### Data for FeCo (Imma): volume per atom against biaxial strain in the (001) plane

The biaxial strain in the (001) plane at which the volume per atom of FeCo (Imma) comes to 11.03 Å³, within 0.02 Å³, is sought. Calculations were performed with PBEsol in VASP. No settings other than -0.8, 0, +0.8 and +1.6 % were considered in the calculations.

The value obtained in the first run, at 0 %, is 10.90 Å³. The next run used +1.6 %, which gave 11.14 Å³. This setting was chosen on the side indicated by physics, since stretching a crystal usually gives it more volume and the preceding value was too low.

By a linear estimate from the last two runs, the target lies at about +0.87 %. The run is made at the nearest available setting, +0.8 %, and gives 11.02 Å³. The deviation from the target is within the tolerance. The search was therefore closed.

The following table lists every run described above, in the order of execution.

| strain (%) | volume per atom (Å³) |
|---|---|
| 0 | 10.90 |
| 1.6 | 11.14 |
| 0.8 | 11.02 |